## Screening crystals that contain aluminium by band gap

Here the search runs over 11 crystals that contain aluminium. The aim is a band gap of 1.557 eV, within 0.060 eV, and each candidate is calculated separately with PBE+D3(BJ) in VASP. The geometry of each crystal comes from an earlier relaxation with r2SCAN, which is a different method from the one used here.

What we know in advance is the mean atomic mass of each candidate, shown in the table below.

```
candidate    structure  mean atomic mass (u)
Al5SbAs3P          R3m                 51.24
Al4GaP5           Imm2                 33.25
AlIn5N6          P-4m2                 57.09
AlGa4Sb2As3         Cm                 77.42
Al2AsP           P-4m2                 39.96
AlGaIn2S6           P1                 51.87
Al4Sb3As           R3m                 68.52
AlIn2BSb4           Cm                 94.31
AlIn3N4         P6_3mc                 53.43
Al2AsP              Cm                 39.96
AlN           wurtzite                 20.49
```

Within crystals that contain aluminium, earlier results show a higher mean atomic mass mostly paired with a smaller band gap, and this is what guides the choice here.

1. The first candidate is AlIn2BSb4, whose band gap comes out as 0.000 eV.
2. This is too low, so the next candidate should have a lower mean atomic mass: Al4Sb3As, with a mean atomic mass of 68.52 u. It gives 0.439 eV.
3. The result lies below the target. We therefore turn to a crystal with a lower mean atomic mass, namely Al5SbAs3P (51.24 u), and obtain 0.493 eV.
4. Too low. Following the rule of thumb, we choose Al4GaP5, whose mean atomic mass of 33.25 u is lower, and find 1.596 eV.

Its result lies within the tolerance of the target, so this is the crystal sought, found after four runs.